### Strain along a shortest lattice vector under uniaxial stress as a control parameter for the band gap of ZrS2 (single layer)

Aim of this experiment: find the strain along a shortest lattice vector under uniaxial stress that brings the band gap of ZrS2 (single layer) to 0.91 eV (tolerance 0.02 eV). Method: LDA, as implemented in CP2K. No settings other than -1.5, -0.75, 0, +0.75 and +1.5 % can be used for a run.

The first run, at 0 %, gives 0.96 eV.

The result lies above the target. Since one run gives no direction, we probe at -0.75 % and get 0.88 eV. Between -0.75 % and 0 % there is no further setting to try. Their results bracket the target of 0.91 eV, but neither lies within the tolerance, so the search stops here. We report -0.75 % as the closest, with 0.88 eV, and note that a linear interpolation places the target at about -0.47 %.